The task is to find the biaxial strain in the (001) plane at which InP3O9 (Cc) has a minimum direct gap of 4.31 eV, to within 0.01 eV. Calculations with PBE, performed in VASP, provide the answer. The setup permits calculations at -0.8, 0, +0.8 and +1.6 %, and no other values can be chosen.

Starting at 0 %, the value comes out as 4.37 eV. This is too high. Since a single run does not show in which direction to proceed, a second run is made at −0.8 %. It gives 4.42 eV.

From the last two runs, a linear estimate gives about +0.96 %. The next run is made at +0.8 %, the setting closest to it, with the result 4.31 eV. This result lies within the tolerance of the target, and the search ends here.